**Which biaxial strain in the (001) plane gives MnFe2 (Fmmm) the maximum atomic spin moment we want?**

The task is to find the biaxial strain in the (001) plane at which MnFe2 (Fmmm) has a maximum atomic spin moment of 2.037 μB, within 0.005 μB, using PBEsol calculations in VASP. Not every setting is open to calculation. Runs can be carried out at -4.5, -3, -1.5 and 0 % only.

Starting at -3 %, the calculation gives 1.972 μB. Since the result falls short and one run cannot tell the direction, another run at -4.5 % is made. The result is 1.945 μB. Going by a straight line through the last two runs, the target should be near +0.6 %. The nearest setting, 0 %, produces 2.037 μB. Close enough: the search is complete.